### ZrHfSe4 (C2/m): locating a target maximum zone-centre phonon frequency without LO shift as a function of biaxial strain in the (100) plane

A target maximum zone-centre phonon frequency without LO shift of 236 cm⁻¹ for ZrHfSe4 (C2/m), within 1 cm⁻¹, is approached by varying the biaxial strain in the (100) plane, with each run computed using PET-OMat-S+D3(BJ) in UPET. The accessible settings were limited to 0, +0.5, +1 and +1.5 %, and no intermediate values were considered.

The first run, at 0 %, gives 245 cm⁻¹. The value from the first run at an extreme setting was found to be too high, which left settings on one side only. +1 % was taken next and gave 239 cm⁻¹. From a straight line through the two most recent results, the target is expected at about +1.50 %. At +1.5 %, the nearest available setting, 236 cm⁻¹ is obtained. The result falls within the tolerance, and the search was terminated at this point.